Search over pressure for a target minimum direct gap of ZnSnO2 (Imma)

I searched for the pressure that gave ZnSnO2 (Imma) a minimum direct gap of 2.11 eV within 0.02 eV, calculating each setting with r2SCAN+D3(BJ) in VASP 6.6.1. I used structures that had been relaxed beforehand with r2SCAN. Runs were possible at 0, 2, 4 and 6 GPa and at no other settings.

The first run, at 0 GPa, gave 2.18 eV.

The result from the first run, made at an end setting, was too high. Because no setting existed past that end, the search could only continue in one direction, and 2 GPa gave 2.06 eV.

In the end there was no suitable setting. The target of 2.11 eV fell between the results of 0 GPa and 2 GPa, adjacent settings whose values both lay outside the tolerance. The nearer one was 2 GPa, with 2.06 eV, and a linear estimate placed the target near 1.2 GPa.